This section identifies which of 12 crystals of three elements reaches a band gap of 3.818 eV to within 0.090 eV. Each candidate is calculated in turn with SOGGA11-X in VASP 6.6.1. The geometries entering these calculations had been relaxed with r2SCAN.

The candidates and their known mean atomic mass are as follows.

| candidate | structure | mean atomic mass (u) |
|---|---|---|
| Ga4SbP3 | P-43m | 61.70 |
| HfSnS4 | I-4 | 70.91 |
| Ga2BiSb | P-4m2 | 117.55 |
| KTaO3 | cubic perovskite | 53.61 |
| SrPdTe | I4_1md | 107.21 |
| Ga4BiP3 | P-43m | 72.60 |
| BaPdTe | I4_1md | 123.78 |
| SrZn2N2 | P-3m1 | 49.28 |
| TiSnS4 | I-4 | 49.14 |
| ZrSnS4 | I-4 | 56.36 |
| SrZn2P2 | P-3m1 | 56.07 |
| Ga4AsP3 | P-43m | 55.84 |

Earlier results for crystals of three elements show that those with a higher mean atomic mass mostly have a smaller band gap. This guides the choice of candidates.

The calculation begins with BaPdTe and yields 2.523 eV. To raise the result, we select SrPdTe, with a lower mean atomic mass of 107.21 u. Its value is 2.275 eV. Contrary to the rule of thumb, SrPdTe moved the result away from the target. The mean atomic mass thus does not determine the outcome alone, and the search goes on. Being below the target, the result calls for a lower mean atomic mass. The next candidate, Ga4BiP3 at 72.60 u, gives 2.234 eV. The result for Ga4BiP3 does not follow the expected trend and moves away from the target. The mean atomic mass is therefore not the sole influence, and further candidates are calculated. Since the result falls short of the target, the next candidate has a lower mean atomic mass. This is TiSnS4 (49.14 u), which gives 3.827 eV. This crystal is therefore the one sought, found after four runs.